The change in volume per atom of Al2Au (antifluorite) is to be brought to -5.915 %, within 0.400 %, by choosing the pressure. Calculations use rev-vdW-DF2 in Quantum ESPRESSO 7.5. Only the settings 4, 8, 12 and 16 GPa are available for calculation.

The search starts at 4 GPa, which gives -3.371 %.
At the starting setting, which lies at one end of the range, the value came out too high. All remaining candidates lie on one side of this setting. Of these, 12 GPa was run next. Its result is -8.615 %.
A linear estimate from the last two runs places the target near 7.9 GPa. The run at 8 GPa, the nearest available setting, gives -6.190 %.
This is within the tolerance. The search is complete.